### Finding a match for a given minimum direct gap in crystals that contain carbon

This memo tracks a search over 10 crystals that contain carbon. Target minimum direct gap: 1.75 eV, within 0.10 eV. Runs use PBE+rVV10L in VASP 6.6.1, one crystal at a time. Geometry relaxation was done with a different method, PBEsol, before these calculations.

The table lists the known mean atomic mass of each candidate.

| candidate | structure | mean atomic mass (u) |
|---|---|---|
| Si2CO6 | C2 | 18 |
| Si5GeC6 | P3m1 | 24 |
| ZrSiC2 | R3m | 36 |
| Ge2CO6 | C2 | 28 |
| SiC | P6_3mc | 20 |
| SiC3 | R3m | 16 |
| Si5SnC6 | P3m1 | 28 |
| HfSi5C6 | P3m1 | 33 |
| Sn2CO6 | C2 | 38 |
| Ag2CO3 | P2_1/m | 46 |

Earlier results on crystals that contain carbon are used here. In that group, the minimum direct gap is mostly smaller where the mean atomic mass is higher.

Start: Ag2CO3, with a minimum direct gap of 1.20 eV.

Too low. Next is a crystal with a lower mean atomic mass: Sn2CO6, at 38 u. It gives 1.81 eV.

This is the crystal that was looked for. The search ends after two runs.